Out of 13 crystals with the cubic perovskite structure that contain oxygen, one with a longitudinal speed of sound of 6.91 km/s is wanted, within 0.09 km/s. The longitudinal speed of sound of each candidate is calculated separately, with PET-OMat-S in UPET 0.3.1.

The following table gives the mean atomic mass of every candidate. These values are known beforehand.

```
candidate	mean atomic mass (u)
SrTiO3	36.70
LiTaO3	47.18
MoPbO3	70.23
PbZrO3	69.28
SrZrO3	45.37
YVO3	37.57
TaAgO3	67.36
NaTaO3	50.39
CsBiO3	77.98
SmAgO3	61.25
SrSnO3	50.87
YTiO3	36.95
SrMoO3	46.31
```

For crystals with the cubic perovskite structure that contain oxygen, earlier results indicate that the longitudinal speed of sound is mostly lower where the mean atomic mass is higher. The choice of candidates follows this trend. We start with TaAgO3, which gives 5.98 km/s. The result is below the target. We therefore move to a crystal with a lower mean atomic mass, namely SrSnO3 (50.87 u), which gives 6.51 km/s. A linear estimate from the last two results places the target near a mean atomic mass of 38.42 u. The closest remaining candidate is YVO3 (37.57 u), which gives 6.86 km/s. That value is close enough to 6.91 km/s, so this crystal is the one sought, found after three runs.